I looked for a crystal among 11 crystals of three elements whose maximum zone-centre phonon frequency without LO shift is 233 cm⁻¹ to within 10 cm⁻¹, computing one at a time with PET-OMat-S in UPET 0.3.1. The volume per atom of every candidate is already known from previous calculations:

| candidate | structure | volume per atom (Å³) |
|---|---|---|
| Zr2SiC | R-3m | 16.3 |
| Lu3Sc5S | P-62m | 24.1 |
| AlPtW6 | P-4m2 | 15.9 |
| Na6SeC | P-6m2 | 23.3 |
| FePd6Sb | P4/mmm | 15.7 |
| Ti3TaCo8 | R3m | 12.3 |
| WMoN2 | P4/mmm | 10.3 |
| Al3CoCu2 | P4/mmm | 12.7 |
| YInP2 | R-3m | 22.1 |
| AlGa2Sb3 | P3m1 | 30.1 |
| KB2C6 | Amm2 | 14.0 |

Among crystals of three elements, those with a larger volume per atom have mostly had a lower maximum zone-centre phonon frequency without LO shift in earlier results. That guides which candidate to try.

First candidate Zr2SiC, result 546 cm⁻¹. Too high. A larger volume per atom should help, so YInP2 (22.1 Å³) comes next and yields 272 cm⁻¹. A linear estimate from the last two points gives a volume per atom of about 22.9 Å³. Na6SeC (23.3 Å³) is nearest and gives 313 cm⁻¹. The result of Na6SeC moved away from the target, so the volume per atom is only part of the picture. Since the value is too high, the next candidate is Lu3Sc5S, whose volume per atom is larger (24.1 Å³). Result: 231 cm⁻¹. That is the one, so no further candidates need to be checked.